InN (wurtzite): adjusting pressure to reach a chosen lattice parameter c

We determine the pressure for which the lattice parameter c of InN (wurtzite) equals 5.705 Å within 0.003 Å, and we do so by running PBEsol calculations in Quantum ESPRESSO. The calculations are possible at 0, 1.5, 3 and 4.5 GPa and at no other setting.

The search starts at 3 GPa, where the result is 5.661 Å. So far the result is too low. We know that pressure usually shortens the lattice parameters. This points to 0 GPa, which yields 5.703 Å. The result falls within the tolerance, so no further run is needed.